# Choice of biaxial strain in the (100) plane for a target volume per atom in TiNbSi2Ge2 (C2)

The question is which biaxial strain in the (100) plane gives TiNbSi2Ge2 (C2) a volume per atom of 15.66 Å³, allowing a deviation of 0.04 Å³. I answer it with CP2K, at the PBE level. For this question I am restricted to runs at -1.6, -0.8, 0, +0.8 and +1.6 %.

I start at -1.6 % and obtain 15.08 Å³. I next try 0 %, because the current value is too low and stretching a crystal usually gives it more volume. The run gives 15.46 Å³. The linear estimate through the last two points is +0.84 %. Taking the nearest available setting, +0.8 %, I obtain 15.66 Å³. This meets the target of 15.66 Å³ within the tolerance, so no further run is needed.